At which pressure does the lattice parameter a of ZrTiSi2 (Pmmm) reach 3.7286 Å, within 0.0020 Å? PET-OMat-S calculations in UPET answer this. The answer is limited to the computed settings, which are 0, 2, 4, 6 and 8 GPa.

At 2 GPa, the starting point, the result is 3.7418 Å.

So far the value is too high. It is known that pressure usually shortens the lattice parameters. Accordingly 4 GPa is tried next and yields 3.7295 Å.

This satisfies the tolerance. No more settings are tried.